The task is to find the strain along [001] under uniaxial stress at which HfSO (P2_13) has a density of 8.078 g/cm³, to within 0.008 g/cm³. The calculations use PET-OMat-S in UPET. We can only run the calculation at the following settings: -3, -1.5, 0, +1.5 and +3 %.

We start at 0 % and obtain 8.156 g/cm³. So far the result is too high. We know that stretching a crystal usually lowers its density, and this tells us which side to move to. The next setting is +3 %, and it gives 8.079 g/cm³. This is close enough to 8.078 g/cm³, so the search is complete after two runs.